My aim in this section is to find the strain along the line at right angles to a shortest lattice vector under uniaxial stress at which AuBr (single layer) attains a band gap of 2.96 eV, to within 0.01 eV. The calculations were done with HSEsol, using VASP. The atomic positions and cell shapes are those obtained by an earlier relaxation with PBEsol. The available data are limited to the settings 0, +1.5, +3 and +6 %.

I started the search at +3 %, where the value comes out as 3.02 eV. This is too high. Since one run does not tell me in which direction to move, I made a second run at +1.5 %, which gives 2.98 eV. That step was in the right direction but too short. The next run, further on at 0 %, gives 2.96 eV. With this result inside the tolerance, no further runs are needed. The search took three runs.